This example searches among 12 crystals that contain aluminium. The goal is a volume per atom of 20.948 Å³, within 0.600 Å³. Each run calculates one candidate with PET-OMat-S in UPET.

Each candidate comes with a known mean atomic mass, shown in the table.

| candidate | structure | mean atomic mass (u) |
|---|---|---|
| Ti2Al3Ru | I-4m2 | 46.3 |
| Al4PdIr | P4/mmm | 67.8 |
| ZrHf2Al | Pmm2 | 118.8 |
| ScAlCdTe2S2 | C2 | 72.0 |
| TaNbAl4Ni2 | Cm | 62.4 |
| Sc4AlInOs2 | Pmmm | 87.8 |
| Al5GaN6 | P3m1 | 24.1 |
| Al4NiPt2Ru | Cmmm | 82.2 |
| ScAlN2 | Pna2_1 | 25.0 |
| AlGa2In2As4P | Cm | 72.7 |
| Ti2AlW2C3 | P3m1 | 65.8 |
| AlHO2 | Pmn2_1 | 15.0 |

To choose, we look at earlier results for crystals that contain aluminium. There, a larger volume per atom mostly goes with a higher mean atomic mass.

The search begins with Sc4AlInOs2, which gives 18.930 Å³.

Too low. We move to a higher mean atomic mass and choose ZrHf2Al (118.8 u). This gives 21.066 Å³.

This is the crystal sought. We found it after two runs.